We have 11 single layers. We look for one with an electron affinity of 3.79 eV, within 0.04 eV. Each candidate is calculated separately with r2SCAN+D4, using VASP. Before these calculations, the structures had been relaxed with r2SCAN+D3(BJ). From earlier calculations, each candidate has a known band gap. The table gives them.

| candidate | band gap (eV) |
|---|---|
| In2Te5 | 1.36 |
| CdI2 | 2.90 |
| Sb4Te3Se3 | 0.78 |
| LiHO | 4.72 |
| Bi2TeSe2 | 1.48 |
| SbBr3 | 3.35 |
| BiSb5Te9 | 0.93 |
| HgI2 | 2.24 |
| Cd3Br4Cl2 | 4.12 |
| In2S3 | 1.46 |
| InTeI | 2.36 |

What do earlier results tell us? For single layers, the electron affinity is mostly smaller when the band gap is larger. We pick candidates with this in mind. Start with Cd3Br4Cl2. Its electron affinity is 3.62 eV. We are too low. A crystal with a smaller band gap should help. SbBr3 has 3.35 eV and gives 3.79 eV. This is the crystal sought. We found it after two runs.